Among 13 crystals of two elements, we look for a basal-plane Drude plasma energy of 7.98 eV with a tolerance of 0.10 eV. The basal-plane Drude plasma energy of each candidate is calculated with AM05 in VASP, one at a time. Earlier calculations give the Fermi velocity of each candidate, as listed below.

```
candidate  structure  mean Fermi velocity (×10⁵ m/s)
AlAu2         I4/mmm                           11.55
CuAu          P4/mmm                            9.72
AuPd          P4/mmm                            5.16
TiAl3         I4/mmm                            4.63
MoP          WC type                            6.40
TaMo2      CdI2 type                            7.37
ZnNi          P4/mmm                            7.27
NbRh          P4/mmm                            6.17
AlNi          P4/mmm                            7.12
AlRe2         I4/mmm                            4.90
AlP2          P6/mmm                           12.83
VB2           P6/mmm                            5.03
TaRe2      CdI2 type                            6.25
```

For crystals of two elements, earlier results give a useful rule: when the Fermi velocity is higher, the basal-plane Drude plasma energy is mostly higher too. The choice below follows this rule. Starting with CuAu, we obtain 7.85 eV. The result is below the target. The next choice is a crystal with a higher Fermi velocity: AlAu2, at 11.55 ×10⁵ m/s. It gives 7.92 eV. The result lies within the tolerance around the target, which makes this crystal the answer to the search.